This search runs through 14 crystals of space group R-3m that contain nitrogen one at a time, calculating the density with LDA in VASP 6.6.1, until one gives 7.9 g/cm³ within 0.5 g/cm³.

The candidates and their known mean atomic masses:

\begin{tabular}{lr}
\hline
candidate & mean atomic mass (u) \\
\hline
ScAl2GaN4 & 28.1 \\
ZrTiN2 & 41.8 \\
Ti4NbN5 & 35.4 \\
Ta2N & 125.3 \\
ZrGe5N8 & 40.5 \\
Nb4VN5 & 49.3 \\
W2N & 127.2 \\
ScBN2 & 20.9 \\
Ta5CN4 & 97.3 \\
Hf2CN & 95.7 \\
ZrCrN2 & 42.8 \\
Zr2CN & 52.1 \\
Si2CN & 20.5 \\
Ba2NCl & 81.0 \\
\hline
\end{tabular}

For crystals of space group R-3m that contain nitrogen, earlier results link a higher mean atomic mass to a higher density in most cases. Candidates are chosen with this in mind.

The search starts with Hf2CN, which gives 13.7 g/cm³.

Since the value is above the target, the search moves to a lower mean atomic mass. Nb4VN5, at 49.3 u, yields 8.2 g/cm³.

With this result inside the tolerance, the crystal is identified and the search is complete after two runs.